At which pressure does the change in volume per atom of Be2PtRu (P4/mmm) reach -0.806 %, within 0.100 %? You answer this with PBEsol calculations in VASP 6.6.1. For this task, you pick your runs from 2, 4, 6 and 8 GPa and from nothing else.

Run one uses 4 GPa and returns -1.608 %. The result falls short of the target. A second run at 2 GPa shows the direction and gives -0.822 %. This lies within the tolerance, so the search stops.